At what biaxial strain in the (010) plane would the volume per atom of TaWSi4 (C2/m) reach 14.40 Å³, within 0.03 Å³? Calculations with PBE in VASP were used to find out. Only a fixed set of settings was available for the simulations: -1.2, 0, +1.2 and +2.4 %.

At 0 %, the starting point, the result was 14.20 Å³.

With the current value too low, the search drew on a basic fact: stretching a crystal usually gives it more volume. Following it, the next run was made at +1.2 % and gave 14.41 Å³.

The value was within the tolerance of the target, which ended the search after two runs.